Which of 12 crystals that contain niobium has a mean nearest-neighbour distance of 2.06 Å, within 0.03 Å? We calculate the mean nearest-neighbour distance for one candidate at a time with MACE-MPA-0 in MACE 0.3.16.

The mean atomic mass is already known for each candidate:

| candidate | structure | mean atomic mass (u) |
|---|---|---|
| NbWMo3 | Fmm2 | 112.9 |
| TaNb3CO3 | R3m | 65.0 |
| Nb3CoNi7 | Cm | 68.0 |
| Hf2TiNbO8 | P2 | 52.1 |
| Sr2LaNbO6 | Pmm2 | 50.3 |
| ZrNbGe2O8 | I-4m2 | 38.1 |
| TaNb | CsCl type | 136.9 |
| KNb2BiO6 | I-42m | 53.0 |
| TaNb2AlCo8 | R3m | 72.1 |
| Ti7Nb | Im-3m | 53.5 |
| Sr3Hf2NbO9 | P4/mmm | 57.1 |
| HfNb5CN5 | P3m1 | 60.4 |

In earlier results for crystals that contain niobium, the mean atomic mass and the mean nearest-neighbour distance mostly rise together. A higher mean atomic mass points to a larger mean nearest-neighbour distance. This guides the search.

The search begins with Nb3CoNi7, which gives 2.57 Å.

Above the target, so we move to a lower mean atomic mass. ZrNbGe2O8 has 38.1 u and gives 1.83 Å.

The last two results give a linear estimate: a mean atomic mass of about 47.4 u. Of the candidates left, Sr2LaNbO6 is closest, at 50.3 u. It gives 2.11 Å.

After three runs, the search stopped without a hit. The expected range for the mean atomic mass is 38.1 u to 50.3 u. This follows from the results and the rule used to pick candidates. No untried candidate is inside this range. The best result was 2.11 Å, for Sr2LaNbO6.